### Among crystals that contain antimony, a crystal with the wanted maximum zone-centre phonon frequency without LO shift

Which of 12 crystals that contain antimony has a maximum zone-centre phonon frequency without LO shift of 433.58 cm⁻¹, within 9.00 cm⁻¹? To answer this, we run r2SCAN calculations in the unnamed plane-wave code, one candidate at a time. Each candidate comes with a known mean atomic mass, listed in the table below.

```
candidate              mean atomic mass (u)
In4BiSb3 (I4mm)                         129
In6SbAs2P3 (P31m)                        88
Al3Sb2As (Imm2)                          67
ScPtSb (half-Heusler)                   121
Al6Sb3As2P (P3m1)                        59
Al5GaSb6 (P3m1)                          78
Al6SbAsP4 (Cm)                           40
InCo4Sn2Sb (I4/mmm)                      89
Ga4In2Sb3As3 (P3m1)                      92
CdSbS2Br (C2/m)                          76
Ga2In5Sb7 (R3m)                         112
CuSbS2 (Pnma)                            62
```

Among crystals that contain antimony, a higher mean atomic mass mostly goes with a lower maximum zone-centre phonon frequency without LO shift, according to earlier results. This guides which candidate I pick next.

1. The search opens with Ga2In5Sb7, which gives 210.18 cm⁻¹.
2. With the result below the target, we turn to a lower mean atomic mass. The candidate Al6SbAsP4 has a mean atomic mass of 40 u and gives 438.98 cm⁻¹.

This matches 433.58 cm⁻¹ within the tolerance, so the search ends here after two runs.